Finding the pressure that gives BN (zinc blende) a wanted change in volume per atom

For BN (zinc blende), we look for the pressure that brings the change in volume per atom to -3.8 %, within 0.1 %. Each setting is calculated with WC, using SIESTA 5.4.2. The calculations are limited to 4, 8, 12 and 16 GPa, and no other settings are possible.

Run 1 is at 12 GPa. It gives -2.8 %. The result lies above the target. To find the direction, a second point is calculated at 8 GPa. It gives -1.9 %. The linear estimate from the last two runs is about 16.4 GPa. The nearest setting that can be used is 16 GPa. It gives -3.7 %. The result falls within the tolerance. No further runs are needed.